The target is a maximum zone-centre phonon frequency without LO shift of 347.78 cm⁻¹ for GaInP2 (P3m1), within 0.80 cm⁻¹. The setting to vary is the biaxial strain in the (0001) plane. Each run uses PBE+D3 in CP2K. The available settings are -1.6, -0.8, 0, +0.8 and +1.6 %. No others can be used.

The search begins at 0 %. This gives 350.98 cm⁻¹. This is too high. One run does not show which way to go. A second run at +1.6 % gives 344.08 cm⁻¹.

A straight line through the last two runs reaches the target at about +0.74 %. The nearest available setting is +0.8 %. It gives 347.26 cm⁻¹. The result is close enough to 347.78 cm⁻¹. No further run is needed.

The table lists every run described above, in the order in which it was made.

| strain (%) | max. phonon at Γ, no LO shift (cm⁻¹) |
|---|---|
| 0 | 350.98 |
| 1.6 | 344.08 |
| 0.8 | 347.26 |